### How I found the share of Ta replaced by Cr for a chosen lattice parameter b in Ta5NbC6 (Pmmm)

The question is at which share of Ta replaced by Cr the lattice parameter b of Ta5NbC6 (Pmmm) reaches 4.44 Å, within 0.01 Å. I answered it with PBEsol calculations in Quantum ESPRESSO 7.5. The only settings I can do runs at are 0, 40, 60, 80 and 100 %.

My first run was at 100 %, which gives 4.15 Å. A run at one limit of the range gave a value that is too low. The search can only move inward from there. Next comes 80 %, with a result of 4.25 Å. A linear estimate from the last two runs gives roughly 42 %, so the next run was at 40 %, the closest I can do, with 4.36 Å. Linearly, the last two runs point to about 11 %. I used 0 %, the nearest available setting, which comes out at 4.44 Å. That meets the target within the tolerance, after four runs.